The question addressed here is at which pressure the mean nearest-neighbour distance of Si5Ge2C3 (I-4m2) reaches 2.037 Å, within 0.002 Å, and calculations with CP2K at the PBE level are used to answer it. Calculations are available only at 0, 1.5, 3, 4.5 and 6 GPa, so the answer has to be drawn from these settings.

The first run, at 4.5 GPa, gives 2.044 Å.

The result so far was too high, and since pressure usually brings the atoms closer together, the next run used 6 GPa, which gave 2.037 Å. As this result falls within the tolerance around the target of 2.037 Å, the search stopped at this point.